I searched for the pressure at which the calculated volume per atom of TiTa2NbO8 (Immm) equals 11.57 Å³ within 0.01 Å³. All runs used MACE-MPA-0 in MACE. Only a fixed set of settings could be run, namely 0, 2, 4 and 6 GPa.

At 0 GPa, the first calculation yielded 11.77 Å³. The last result was too high, and because pressure lowers the volume per atom, the following run used 4 GPa. It returned 11.57 Å³. This falls within the tolerance, and the search was complete.